Which of 15 crystals of three elements has a Debye temperature of 294.69 K, within 20.00 K? The Debye temperature is calculated with PBEsol in VASP, one candidate at a time. The table lists the mean atomic mass of each candidate, which is already known:

```
candidate          mean atomic mass (u)
SnPb3Se4 (Cmmm)                     132
RbSnAs (P6_3mc)                      93
KLuS2 (R-3m)                         70
ZnTeO4 (P2/c)                        43
TlAgSe (Pnma)                       130
K2MgF4 (I4/mmm)                      25
BeHg3S4 (P-43m)                      92
TaNb2Mo3 (P4/mmm)                   109
YAlGe (I4_1md)                       63
Al2GaF9 (P-3m1)                      25
Ti2InW (P4/mmm)                      99
AgAuI2 (R3m)                        140
GaCu3N (Pm-3m)                       55
AlGaO3 (R3m)                         29
GaB2P3 (I-4m2)                       31
```

Earlier results for crystals of three elements show that a higher mean atomic mass mostly goes with a lower Debye temperature. This guides the choice among these candidates.

1. YAlGe is calculated first and gives 381.77 K.
2. The result is above the target, so we pick a crystal with a higher mean atomic mass. This is BeHg3S4, with 92 u. It yields 216.75 K.
3. Drawing a straight line through the last two points gives a mean atomic mass near 78 u. KLuS2, at 70 u, is the nearest remaining choice. It yields 296.33 K.

KLuS2 meets the target with 296.33 K. That took three runs.